Our goal was a pressure of 2.79 GPa, within 0.30 GPa, for GaP (zinc blende). The question was which biaxial strain in the plane normal to [111] gave this, and we found out by calculation with PBEsol in the unnamed plane-wave code. We restricted ourselves to -2.5, -1.67, -1.25, -0.83, -0.42, +0.42, +1.25, +1.67, +2.08 and +2.5 %, because no calculations could be carried out at any other setting.

We started at +2.5 % and got -2.97 GPa. At this point the value was too low. We knew that stretching a crystal lowers the pressure in it, so we chose +1.25 % as the next setting, on the side that this pointed to. It gave -1.56 GPa. The last two runs defined a straight line, which met the target at about -2.61 %. We chose -2.5 % as the nearest setting, and it gave 3.58 GPa. From the last two points, a straight line gave about -1.92 % for the target. The nearest available setting was -1.67 %. It gave 2.32 GPa. The results for -2.5 % and -1.67 % lay on either side of the target of 2.79 GPa, but each was outside the tolerance. Because -2.5 % and -1.67 % were adjacent settings, the search stopped here. The nearest result came from -1.67 %, at 2.32 GPa. Interpolating linearly, we found that the target would be met at about -1.98 %.